For In3Au2Sb (R3m), we vary the biaxial strain in the (0001) plane until the volume per atom matches 23.644 Å³ to within 0.020 Å³, calculated with PBEsol in VASP. Only the settings -2.25, -1.5, -0.75 and 0 % are admissible for the calculations.

Starting from 0 %, the calculation gives 23.933 Å³. The value obtained so far is too high. It is known that stretching a crystal usually gives it more volume, so the search moves to -0.75 % and obtains 23.836 Å³.

A straight line through the last two runs reaches the target at about -2.23 %. The nearest available setting, -2.25 %, gives 23.631 Å³. This lies within the tolerance, and the search ends after three runs.